Target volume per atom for Hf2TiGeO8 (P2): search over strain along [001] under uniaxial stress

Calculations with PET-MAD-S 1.6 in UPET are used to determine the strain along [001] under uniaxial stress at which the volume per atom of Hf2TiGeO8 (P2) equals 12.364 Å³, within 0.006 Å³. Calculations are available only at the following settings: -1.5, -0.75, 0, +0.75 and +1.5 %.

At 0 %, the first run yields 12.421 Å³. It is known that stretching a crystal usually gives it more volume. As the value was too high, the search moved to -0.75 %, and the result was 12.393 Å³.

The linear estimate from the last two runs is about -1.53 %. The run is made at -1.5 %, the nearest available setting, and gives 12.361 Å³. This is within the tolerance, and the search was stopped after three runs.